Adjusting pressure to reach a chosen lattice parameter a in Co4Ni5Cu3 (Pmm2)

Goal: a lattice parameter a of 3.4329 Å (tolerance 0.0040 Å) for Co4Ni5Cu3 (Pmm2), by adjusting the pressure. Method: PBEsol in VASP 6.6.1. Calculations can be carried out at 0, 5, 10, 15 and 20 GPa and at no other setting.

I began with a run at 0 GPa, which gave 3.4555 Å. So far the result is too high. It is known that pressure usually shortens the lattice parameters. On that basis I continued with 10 GPa, which gave 3.4084 Å.

The linear estimate from the two latest runs is 4.8 GPa. Taking the nearest setting, 5 GPa, I obtained 3.4307 Å. The result lies within the tolerance of the target, so no further runs are needed.

All of the runs above are summarized in the following table, in chronological order.

| pressure (GPa) | a (Å) |
|---|---|
| 0 | 3.4555 |
| 10 | 3.4084 |
| 5 | 3.4307 |